Here the pressure is varied until the band gap of SnPBr (P3m1) lies within 0.01 eV of 0.39 eV. Every run uses LDA and the program ABINIT. It should be borne in mind that the atomic positions and cell shapes come from a prior relaxation with r2SCAN+rVV10. The settings at which a run can be made are 0, 0.5, 1 and 2 GPa, and none besides.

The first run, at 0 GPa, gives 0.52 eV. The opening run, at an extreme setting, gave too high a value. That leaves settings on a single side. Next is 0.5 GPa, with a result of 0.45 eV. A straight line through the last two runs reaches the target at about 0.93 GPa. The nearest available setting is 1 GPa, which gives 0.39 eV. We are within the tolerance, so the search is complete.